Search over biaxial strain in the (0001) plane for the wanted band gap of ScAl3O6 (R3)

For ScAl3O6 (R3), we are looking for the biaxial strain in the (0001) plane that gives a band gap of 5.821 eV within 0.006 eV. Each run is an rSCAN calculation in VASP 6.6.1. All geometries come from an earlier relaxation with PBEsol. We can carry out the calculations at -1.5, -1, -0.5 and 0 %, and at no other settings.

We started at -1.5 % and got 5.880 eV.

A value that is too high from the very end of the range narrows things down to one side. Our next run therefore used -1 %, and it returned 5.854 eV.

The linear estimate from the two most recent runs is about -0.37 %, so we went to the nearest available setting, -0.5 %. That gives 5.820 eV.

That result falls inside the tolerance, which completes the search.

For reference, the full set of runs follows in the order they were carried out.

| strain (%) | band gap (eV) |
|---|---|
| -1.5 | 5.880 |
| -1 | 5.854 |
| -0.5 | 5.820 |